### Step by step: setting the density of states near the Fermi level of FeCoNi (I4mm) with the thickness of a film with (110) faces

Here we search for the thickness of a film with (110) faces that gives FeCoNi (I4mm) a density of states near the Fermi level of 1.144 states/eV per atom, to within 0.003 states/eV per atom. The calculations are done with PBEsol, using VASP 6.6.1. To answer this, we work with a short list of settings: 3.5, 5.2, 6.9 and 8.7 Å. No other settings can be used for the runs.

Our first calculation is at 6.9 Å, and the result is 1.151 states/eV per atom. We are too high so far. A single run does not show which way to go, so a second run at 8.7 Å is needed. It gives 1.143 states/eV per atom. This is within the tolerance, so we stop. In total the search needed two runs.